The aim is to find which of 11 crystals that contain gallium has a band gap of 0.6 eV, to within 0.1 eV. The band gap is calculated for one candidate at a time with PBEsol+D3(BJ) in GPAW. Note on method: the structures were relaxed with PBE ahead of, and independently of, the calculations reported here.

The candidates, with their previously known mean atomic masses, are these:

| candidate | structure | mean atomic mass (u) |
|---|---|---|
| AlGaBiSb | I2_12_12_1 | 107 |
| Ga4N3F3 | C2 | 38 |
| Ga2AsP | Cm | 61 |
| Ga2Ag2TeS3 | C2 | 72 |
| GaAl3N4 | P-43m | 26 |
| GaIn2N3 | P3m1 | 57 |
| Ga4P3F3 | C2 | 43 |
| Ga4As3F3 | C2 | 56 |
| GaInN2 | P-6m2 | 53 |
| Al4GaP5 | I-4 | 33 |
| Ga2InSb3 | P6_3mc | 103 |

Earlier results for crystals that contain gallium show that those with a higher mean atomic mass mostly have a smaller band gap, and this guides the choice of candidates.

The first candidate is GaInN2, whose band gap comes out at 0.0 eV.

The value falls short of the target, so the next candidate should have a lower mean atomic mass. Ga4N3F3, at 38 u, gives 1.1 eV.

Drawing a straight line through the two latest results gives a mean atomic mass of about 45 u. Ga4P3F3, with 43 u, is the nearest of those remaining and gives 0.7 eV.

With this the search is complete after three runs: this is the crystal required.